Selection of a crystal with a given work function from a set of films that contain tin

Which of 9 films that contain tin has a work function of 4.44 eV, to within 0.02 eV, is determined by calculating one candidate after another with PBEsol in VASP 6.6.1. The following table lists the mean nearest-neighbour distance of the candidates as determined in earlier calculations.

| candidate | crystal structure | film | mean nearest-neighbour distance (Å) |
|---|---|---|---|
| SnPb(110) | Pmma | 11.8 Å | 3.073 |
| AuSnBi(11-20) | P3m1 | 4.2 Å | 2.768 |
| Cu2AgSn(100) | Pmmn | 6.6 Å | 2.668 |
| CuSnO2(100) | P4/nmm | 7.6 Å | 2.014 |
| WSnTe2S2(110) | Imm2 | 16.1 Å | 2.523 |
| ZnIrRuSn(110) | P4mm | 6.6 Å | 2.610 |
| CoSn2(101) | I4/mcm | 4.1 Å | 2.602 |
| SnAs(001) | rock salt | 11.4 Å | 2.770 |
| AuSn2(001) | I4/mmm | 6.5 Å | 2.959 |

Candidates were chosen with reference to earlier results for films that contain tin, which show that a larger mean nearest-neighbour distance mostly goes with a smaller work function.

1. The search is started with CuSnO2(100), which gives 4.64 eV.
2. With the result above the target, WSnTe2S2(110) is selected next for its larger mean nearest-neighbour distance of 2.523 Å. This yields 4.90 eV.
3. The result for WSnTe2S2(110) departs from the target despite the rule of thumb. Since the mean nearest-neighbour distance is evidently not all that matters, the search is continued with the remaining candidates. Since the value is too high, the search moves to a larger mean nearest-neighbour distance. For SnPb(110), with 3.073 Å, 3.86 eV is obtained.
4. Based on a straight line through the last two values, the target lies at a mean nearest-neighbour distance of approximately 2.766 Å. The closest candidate not yet calculated is AuSnBi(11-20), at 2.768 Å, and its result is 4.43 eV.

This is within the tolerance of the target, 4.44 eV, and this crystal is therefore identified as the one sought. The search ended after four runs.